## Search over biaxial strain in the (001) plane for a target volume per atom in SrHfTiPbO6 (Pmmm)

This record follows a search for the biaxial strain in the (001) plane that brings the volume per atom of SrHfTiPbO6 (Pmmm) to 13.373 Å³, within 0.050 Å³. All runs used PBEsol in VASP 6.6.1. Keep in mind that runs exist for -3, -1.5, 0, +1.5 and +3 % only.

At 0 %, the first run gives 12.867 Å³. At this point the result is too low. It is known that stretching a crystal usually gives it more volume. The search therefore continues with +3 %, and the value becomes 13.361 Å³. With this result the target of 13.373 Å³ is met, and the search ends.